# Tuning the density of Sc3AlN4 (Cmmm) by biaxial strain in the (001) plane

At which biaxial strain in the (001) plane does the density of Sc3AlN4 (Cmmm) come to 4.367 g/cm³, within 0.010 g/cm³? I settle this with PET-OMAD-S calculations in UPET 0.3.1. The protocol allows runs at -1.6, -0.8, 0, +0.8 and +1.6 % and at no other settings.

The first run, at 0 %, gives 4.314 g/cm³. The result so far is too low. Since stretching a crystal usually lowers its density, I move to -0.8 %, which gives 4.367 g/cm³. This is within the tolerance, so I stop here.